# Matching a wanted band gap within a set of crystals that contain zinc

The task is to find, among 11 crystals that contain zinc, one whose band gap is 2.577 eV, within 0.080 eV. Candidates are calculated one after another with optB88-vdW in VASP 6.6.1. Before these calculations, the structures were relaxed with PBE.

Below, each candidate appears with its mean atomic mass, which is already known.

| candidate | structure | mean atomic mass (u) |
|---|---|---|
| ZnCd2S3 | I-4m2 | 64.4 |
| ZnIr2Si2 | P-3m1 | 101.2 |
| MgZnSeS | P3m1 | 50.2 |
| ZnSiO3 | Pmn2_1 | 28.3 |
| Ti2ZnSi | Pmmm | 47.3 |
| ZnHgS2 | P3m1 | 82.5 |
| Li2ZnSnS4 | I-4 | 40.8 |
| Zn2TeSe | Pmn2_1 | 84.3 |
| ZnNi4Pb | P-6m2 | 84.6 |
| ZnSnN2 | R3m | 53.0 |
| Zn2TeSe | Pmc2_1 | 84.3 |

Among crystals that contain zinc, a higher mean atomic mass has mostly gone with a smaller band gap in earlier results, and this guides which candidate we try.

For ZnCd2S3, the first crystal calculated, the band gap is 1.132 eV. That's too low, so next is a crystal with a lower mean atomic mass: ZnSiO3, at 28.3 u. It gives 2.621 eV. This is the crystal we were looking for, so the search ends here.